**On the biaxial strain in the (100) plane required for a chosen volume per atom in NiPdPt2Si4 (Pm)**

At which biaxial strain in the (100) plane does the volume per atom of NiPdPt2Si4 (Pm) come to 14.09 Å³, within 0.03 Å³? This question is addressed by MACE-MPA-0 calculations performed with MACE 0.3.16. No settings other than -2, -1, 0, +1 and +2 % were included in the calculations.

The search begins at 0 %, where the value is 14.39 Å³. The result to date is too high. It is established that stretching a crystal usually gives it more volume, so the search continues with -1 %, for which a value of 14.25 Å³ is obtained. A linear estimate from the two latest runs gives approximately -2.1 %. Running at the nearest available setting, -2 %, yields 14.11 Å³. This value meets the target within the tolerance, and no further calculations are required.